# Finding the pressure that gives GaInN2 (P3m1) a set band gap

This section looks at the band gap of GaInN2 (P3m1). We look for the pressure where it equals 0.360 eV, within 0.009 eV. All runs use PBE in Quantum ESPRESSO. The runs are limited to 0, 2, 4, 6 and 8 GPa.

At 0 GPa, the first run gives 0.231 eV.

The search started at one end of the range, and the result was too low. That leaves only the settings on one side. I chose 2 GPa for the next run. The result was 0.280 eV.

A straight line through the last two runs reaches the target at about 5.3 GPa. The nearest setting we can use is 6 GPa. It gives 0.366 eV.

This result is within the tolerance. The search took three runs in total.